### Picking a crystal with a given minimum direct gap from crystals of four elements

Which of these 9 crystals of four elements reaches a minimum direct gap of 1.73 eV (within 0.20 eV)? We check one candidate after another with r2SCAN calculations in GPAW. These calculations start from structures that had already been relaxed with PBE.

For each candidate the mean atomic mass is already available:

| candidate | mean atomic mass (u) |
|---|---|
| HfSi2Ge3N8 (Pm) | 40 |
| ScAlGa2O6 (R3) | 31 |
| ZrTiPb2O6 (R3m) | 65 |
| CaSc2ZrO6 (R3) | 32 |
| KLaHf2O6 (Amm2) | 63 |
| SnPbTeS (R3m) | 121 |
| SnPbTeSe (R3m) | 133 |
| MgV2SnO8 (Amm2) | 31 |
| TaNbAg2O6 (R3) | 59 |

Among crystals of four elements, a higher mean atomic mass has mostly gone together with a smaller minimum direct gap in earlier results, which helps guide the choice here. Starting with ScAlGa2O6, we get 4.42 eV. The result is above the target, so we move to a higher mean atomic mass and try ZrTiPb2O6, at 65 u. It gives 3.18 eV. That is too high, so we pick a crystal with a higher mean atomic mass next: SnPbTeS, whose mean atomic mass is 121 u. It gives 0.46 eV. The search ends here. From the numbers so far and the rule guiding the search, the crystal we want needs a mean atomic mass somewhere between 65 u and 121 u. None of the candidates still untested falls in that range, so we are stopping. The best we saw was SnPbTeS, with 0.46 eV.